Out of 14 crystals that contain aluminium, one is sought whose transverse speed of sound equals 3.1 km/s within 0.1 km/s. The transverse speed of sound is computed candidate by candidate with PET-MAD-S 1.6 in UPET.

The following table gives the known mean atomic mass of each candidate.

| candidate | structure | mean atomic mass (u) |
|---|---|---|
| Al2InB3N6 | P31m | 24 |
| Al4GaN5 | I-4 | 25 |
| Ti4AlBiC2 | P-6m2 | 56 |
| Zn2AlAgSe2S2 | Fmm2 | 61 |
| AlB3As2P2 | R3m | 34 |
| Al2SbAs | Pmm2 | 63 |
| YScAl4N6 | Pm | 27 |
| Al4SbAsP2 | Amm2 | 46 |
| Al2Te3 | R-3c | 87 |
| Al4SbAs3 | Pmm2 | 57 |
| Al4GaInN6 | Cm | 31 |
| Y2Al5In | I4/mmm | 53 |
| Al3GaIn2N6 | P3m1 | 39 |
| AlGaRh2 | R-3m | 76 |

Earlier results for crystals that contain aluminium show that the mean atomic mass and the transverse speed of sound mostly move in opposite directions. This trend guides the choice of candidates.

For the first candidate, Al4SbAsP2, the transverse speed of sound is 3.4 km/s.

The target lies below this value. The next crystal should have a higher mean atomic mass, and Y2Al5In, at 53 u, is chosen. Its result is 3.5 km/s.

With Y2Al5In, the value moved away from the target instead of toward it. The mean atomic mass does not account for everything. The search is continued. Since the result is too high, a candidate with a higher mean atomic mass is chosen. Zn2AlAgSe2S2 has a mean atomic mass of 61 u and gives 2.3 km/s.

The last two results define a straight line that meets the target at a mean atomic mass near 56 u. The candidate Ti4AlBiC2, with 56 u, comes closest. The calculation gives 3.5 km/s.

A linear estimate based on the two most recent results suggests a mean atomic mass of about 58 u. The nearest remaining crystal is Al4SbAs3, whose mean atomic mass is 57 u. It gives 3.1 km/s.

With this result the sought crystal is found. The search is complete.